Which biaxial strain in the (001) plane gives Co2NiPtSi4 (Pm) the required volume per atom

PBE calculations in SIESTA locate the biaxial strain in the (001) plane that gives Co2NiPtSi4 (Pm) a volume per atom of 12.672 Å³, within 0.010 Å³. We can run calculations only at -1.5, -1, -0.5 and 0 %.

A first calculation at 0 % returns 12.884 Å³. The current result is too high, and stretching a crystal usually gives it more volume. The search therefore tries -1 % next and obtains 12.743 Å³. From the last two runs, a linear estimate gives about -1.50 %. The closest setting is -1.5 %, and it gives 12.673 Å³. That result meets the tolerance, and the search ends after three runs.